Here the aim is to find, among 13 crystals that contain selenium, one with a band gap of 0.48 eV, within 0.09 eV. The calculations use PBEsol in FLEUR and cover one candidate at a time. Before these calculations, the structures were relaxed with r2SCAN. The table lists each candidate with its mean atomic mass, which is already known.

```
candidate    structure  mean atomic mass (u)
MgBeSe2          P-4m2                 47.81
Pb3TeSe2         P-3m1                151.19
LaSe         rock salt                108.94
Zn3Cd2Te4Se        R3m                101.03
Ge7TeSe6          C2/m                 79.27
TiSe           WC type                 63.42
Sn6SeS5           P2/m                 79.29
GaAuTeSe          P4mm                118.32
ZnBeSe2          P-4m2                 58.08
HgSe            P3_221                139.78
Ca5SeS4           C2/m                 40.76
NbCu3Se2S2        Cmm2                 63.20
Hg6Te3SeS2        Pmmm                144.12
```

For crystals that contain selenium, a higher mean atomic mass mostly goes with a smaller band gap. The search uses this as a guide.

1. LaSe is the first candidate. Its band gap is 0.00 eV.
2. This falls short of the target. The next crystal, Zn3Cd2Te4Se, has a lower mean atomic mass of 101.03 u. Its result is 0.46 eV.

So this crystal meets the target of 0.48 eV. The search stops.